# WS2 (P6_3/mmc): finding the biaxial strain in the (0001) plane that gives the wanted volume per atom

For WS2 (P6_3/mmc), which biaxial strain in the (0001) plane gives a volume per atom of 19.241 Å³? A result within 0.060 Å³ counts. We find out with optB88-vdW in SIESTA 5.4.2. The calculations can be done at -1.5, 0, +1.5 and +3 %. No other settings are available.

Our first setting is 0 %. It gives 18.404 Å³.
The last value was too low. Since stretching a crystal usually gives it more volume, the right move is toward +3 %. The result there is 19.257 Å³.
That falls within the tolerance. We are done after two runs.